The aim was to find the pressure at which the band gap of HfSn3O8 (I-42m) reached 2.63 eV, within 0.02 eV. This was answered with r2SCAN calculations in VASP 6.6.1. Runs were possible only at the following settings: 0, 2.5, 5, 7.5 and 10 GPa.

The search began at 2.5 GPa, which gave 2.58 eV. The result fell short of the target, but a single run gave no direction. A second run at 0 GPa gave 2.50 eV. A straight line through the last two runs reached the target at about 4.1 GPa. The nearest setting available, 5 GPa, gave 2.66 eV. The search ended without a match. The settings 2.5 GPa and 5 GPa are neighbours, and their results bracketed 2.63 eV, yet both fell outside the tolerance. The nearest was 5 GPa, at 2.66 eV. Linear interpolation between them placed the target at about 4.1 GPa.